The question here is what biaxial strain in the (111) plane brings the mean nearest-neighbour distance of HfTa3C4 (Pm-3m) to 2.2801 Å, within 0.0020 Å. Runs with RPBE in GPAW are used to find it. The settings covered by the runs are 0, +1, +2 and +3 %. No other settings can be checked with this data.

A first run is made at 0 %. It gives 2.2696 Å. So far the value is too low. It is known that stretching a crystal usually moves its atoms apart. This points to +2 % as the next setting, and the run there gives 2.2902 Å.

From a straight line through the last two points, the target lies at about +1.0 %. The run at +1 %, which is closest to that, gives 2.2797 Å. At +1 %, the value of 2.2797 Å is close enough to 2.2801 Å, and the search stops there after three runs.